Using PBE0 in VASP, we look for a crystal with a band gap of 3.1 eV, within 0.1 eV, among 11 crystals of 5 elements. The candidates are calculated one by one. Before these calculations, all structures were relaxed with PBEsol. Before starting, here is the mean atomic mass of every candidate:

```
candidate       structure  mean atomic mass (u)
Zr2TiSnPb4O12        I4mm                  68.5
Cs4LiV2AgO8            Cm                  54.8
Zn3CdHg2Te3Se3       P31m                 110.8
Mg3CdSiSnO8           R3m                  32.9
ScAlGaInO6             R3                  35.2
BaMgZrHfO6           Pmmm                  52.7
CsRbNaScF6       P4_2/mmc                  40.0
Rb2Pb2IBr2Cl3        Pmm2                  97.8
NaLiTa2Ge2O10          C2                  43.6
Cs2Pb2IBr2Cl3        Pmm2                 107.3
CsRbYTlCl6          F-43m                  72.4
```

To choose the next candidate, we use a trend seen in earlier results for crystals of 5 elements: those with a higher mean atomic mass mostly have a smaller band gap.

Starting with Zn3CdHg2Te3Se3, we get a band gap of 1.2 eV.

The result is below the target. We therefore pick a crystal with a lower mean atomic mass, CsRbYTlCl6 (72.4 u), and get 5.7 eV.

Drawing a straight line through the last two points, we expect the target at a mean atomic mass of about 94.6 u. We pick Rb2Pb2IBr2Cl3, whose mean atomic mass of 97.8 u is nearest, and get 3.1 eV.

This is within the tolerance, so this crystal is the one we were looking for.